**A target Young's modulus among crystals that contain lead**

Which of 13 crystals that contain lead has a Young's modulus of 54.2 GPa? A deviation of up to 3.0 GPa is accepted. The Young's modulus is computed with PET-OMat-S in UPET, for one crystal after another. Earlier calculations provide the starting data. The table lists the mean nearest-neighbour distance for each candidate.

```
candidate      structure  mean nearest-neighbour distance (Å)
CdPb3S4             R-3m                               2.9159
Ge3Pb               Cmcm                               2.5595
La6AlPb           P4/mmm                               3.5239
K2Pb3Bi             R-3m                               3.5211
SiPb3             P6_3mc                               2.7971
ThCoPb             P-62m                               2.8991
Si3Ge2Sn2PbC4         P1                               2.0709
NaInPtPb           F-43m                               3.0288
PtPb           NiAs type                               2.8294
Si6SnPb              R3m                               2.4636
V3Mn3SnPb          P-6m2                               2.5291
ZnPbS2            P4/mmm                               2.8078
SiSn4Pb3              Cm                               2.8124
```

Earlier results cover crystals that contain lead. They show that a larger mean nearest-neighbour distance mostly comes with a lower Young's modulus. The workflow uses this to pick candidates.

1. ZnPbS2 is calculated first. It gives 73.1 GPa.
2. This result is too high. The next candidate therefore has a larger mean nearest-neighbour distance. It is CdPb3S4, with a mean nearest-neighbour distance of 2.9159 Å. Its result is 53.2 GPa.

This crystal is the one that was looked for. The search ends here.